Out of 11 crystals of four elements, we look for a crystal whose mean nearest-neighbour distance comes to 2.4343 Å, allowing 0.0400 Å. Its mean nearest-neighbour distance is computed candidate by candidate with PBEsol in VASP 6.6.1. Below, the candidates are listed together with their mean atomic mass, which is already known.

\begin{tabular}{lrr}
\hline
candidate & structure & mean atomic mass (u) \\
\hline
InCuSn2O6 & Pmm2 & 51.18 \\
Cs2VPbBr6 & Fm-3m & 100.34 \\
YPb2PS6 & Fm-3m & 72.66 \\
Ti2PbCN2 & P3m1 & 57.16 \\
Zr3Ti3C2N4 & Cm & 41.44 \\
ZrHf3Ni4Sn4 & P-43m & 111.36 \\
Zr2TiSiO8 & I-4 & 32.20 \\
Al2InSbAs2 & I-4m2 & 73.40 \\
Nd2FeIrO6 & P4/mmm & 63.25 \\
Na2Mn3P2Cl2 & C2/c & 38.18 \\
PrLuZnAg & P4mm & 122.28 \\
\hline
\end{tabular}

Since earlier results for crystals of four elements show that a higher mean atomic mass mostly goes with a larger mean nearest-neighbour distance, the mean atomic mass of each candidate serves as a guide in choosing which one to try.

Our first calculation is for ZrHf3Ni4Sn4, and it returns a mean nearest-neighbour distance of 2.6134 Å.

Since the value lies above the target, we turn to a crystal with a lower mean atomic mass, namely Cs2VPbBr6 with 100.34 u, and obtain 2.8904 Å.

The result for Cs2VPbBr6 moved away from the target, against the rule of thumb, so the mean atomic mass is clearly not all that counts. The search continues nonetheless. Because the last value is too high, the next candidate should have a lower mean atomic mass. Nd2FeIrO6, at 63.25 u, is chosen and yields 2.0749 Å.

The linear estimate based on the two most recent results is a mean atomic mass of about 79.60 u. Al2InSbAs2 comes closest among the remaining crystals, at 73.40 u, and gives 2.5434 Å.

From the last two points, a straight line reaches the target at a mean atomic mass of about 71.04 u. We therefore calculate YPb2PS6, whose mean atomic mass of 72.66 u is closest, and obtain 2.4714 Å.

With that, the search is over, since this crystal matches the target within the tolerance after five runs.